We sought the pressure at which the mean nearest-neighbour distance of InAuTeSe (P3m1) reaches 2.6489 Å, within 0.0050 Å, using PBE calculations in VASP 6.6.1. Calculations are available only at 0, 2, 4, 6 and 8 GPa.

A first calculation at 0 GPa yielded 2.6766 Å. So far the result is too high. It is known that pressure usually brings the atoms closer together. The search therefore moves to 2 GPa. There the value is 2.6482 Å. This lies within the tolerance of the target value. No further runs are needed. An interpolation between the runs places the exact value of 2.6489 Å at about 1.95 GPa.